At which pressure does the change in volume per atom of ZnCd2Te3 (I-4m2) reach −2.264 %, within 0.300 %? I answer this question with calculations using SevenNet-0+D3(BJ) in SevenNet. The available data are limited to the settings 1, 2, 3 and 4 GPa.

The run at 3 GPa, with which I began, gives −5.816 %. As the value is too low and its dependence on the setting is not yet known, I made a second run at 4 GPa. It gives −7.407 %. Drawing a straight line through the two most recent points, I expect the target at about 0.8 GPa. The nearest setting I can use is 1 GPa, giving −2.159 %. This lies within the tolerance of the target, so I end the search here, after three runs.